We look for the thickness of a film with (001) faces at which LiZn (Fd-3m) has a mean nearest-neighbour distance of 2.634 Å. A deviation of up to 0.003 Å is accepted. Each run is a PET-OMAD-S calculation with UPET 0.3.1. Only the settings 4.5, 5.9, 7.4 and 8.9 Å are available for runs.

We start at 7.4 Å. The result is 2.587 Å. We are below the target. With one point the direction is unclear, so the next run is at 5.9 Å. It yields 2.593 Å. Right direction, too short a step. A run at 4.5 Å gives 2.633 Å. That is within the tolerance of the target. The search ends here.

This table gathers all runs described so far. Each row is one run, in order.

| thickness (Å) | mean nearest-neighbour distance (Å) |
|---|---|
| 7.4 | 2.587 |
| 5.9 | 2.593 |
| 4.5 | 2.633 |